Effective electron mass across crystals of three elements: search for a target value

Among 16 crystals of three elements, we look for one whose effective electron mass equals 1.15 mₑ, within 0.04 mₑ, calculating one candidate after another with PBE in CP2K. Before these calculations, we relax all crystal structures with LDA. The table below collects the band gap of the candidates from earlier calculations.

```
candidate  structure  band gap (eV)
Tl2TeCl6       Fm-3m            2.2
K2TeCl6        Fm-3m            2.2
LaPO4           Cmcm            4.2
Sc2CdS4           P1            2.2
ZrSi5N8          I-4            3.4
LiBiO3          R-3c            0.8
Cs2HfF6        P-3m1            7.9
CdSnO3          C2/m            0.6
TaSbO5            Pm            1.5
Si5SnC6         P3m1            0.7
BaSnS2        P2_1/c            1.7
GaAlSb2           Cm            0.4
GaIn5P6           Pm            0.8
HfWO5         Pmn2_1            0.7
TaNO          P2_1/c            2.0
Li2Zn3Te4      P-43m            1.6
```

Among crystals of three elements, a larger band gap mostly goes with a larger effective electron mass, according to earlier results. The search uses this to choose among the candidates.

For the first candidate, CdSnO3, the calculation yields an effective electron mass of 0.14 mₑ. To bring the result up toward the target, we choose a larger band gap: LaPO4 with 4.2 eV, giving 0.62 mₑ. This is too low, so the next candidate has a larger band gap: Cs2HfF6, at 7.9 eV. It gives 1.12 mₑ. That identifies the crystal in question, which ends the search after three runs.